This section looks for the share of Sc replaced by Al at which the electronic permittivity of Sc3BiO6 (R3) is 5.35, within 0.04. All runs use PBEsol in VASP 6.6.1. Calculations can be carried out only at the following settings: 0, 33.3, 66.7 and 100 %.

A first run at 33.3 % yields 5.49. Too high so far. With only one run the direction is unknown, so 66.7 % is tried next and gives 5.34. That result lies within the tolerance, so the search stops here after two runs. For exactly 5.35, interpolation between runs gives about 64.5 %.